The biaxial strain in the (0001) plane at which WSeS (P-3m1) reaches a chosen volume per atom

Problem: find the biaxial strain in the (0001) plane for which the volume per atom of WSeS (P-3m1) is 18.1 Å³, within 0.1 Å³. Method: calculations with PBE+D3(BJ), carried out in GPAW. We are restricted to runs at -1.5, 0, +1.5 and +3 %.

At +1.5 %, the first calculation gives 19.0 Å³. The value so far is too high. Since stretching a crystal usually gives it more volume, the next setting to try is −1.5 %, which gives 18.1 Å³. No more runs are needed, since this result is within the tolerance of the target.